Which of 12 crystals with the wurtzite structure has a band gap of 2.60 eV, to within 0.20 eV? We calculate the band gap with r2SCAN+rVV10 in VASP, one candidate at a time. The crystal structures had been relaxed beforehand with a different method, r2SCAN.

The candidates and their known mean atomic masses are as follows.

```
candidate  mean atomic mass (u)
WN                        98.92
GaN                       41.87
MgTe                      75.95
TaN                       97.48
AlN                       20.49
BN                        12.41
SiSn                      73.40
NbN                       53.46
CdTe                     120.00
AlSb                      74.37
GaSb                      95.74
RhGe                      87.77
```

For crystals with the wurtzite structure, previous results suggest that the band gap is mostly smaller where the mean atomic mass is higher. The choice is guided by this. The first candidate is SiSn, with a band gap of 0.43 eV. The result lies below the target. We therefore move to GaN, with a lower mean atomic mass of 41.87 u, and obtain 2.31 eV. The value is below the target, so we turn to a crystal with a lower mean atomic mass. For AlN, at 20.49 u, the result is 4.88 eV. It is worth recording where this search finishes. The bounds on the mean atomic mass are 20.49 u and 41.87 u, fixed by the results so far and by the guiding rule, and no untried crystal falls between them. The best we managed was 2.31 eV, for GaN, after three runs in total.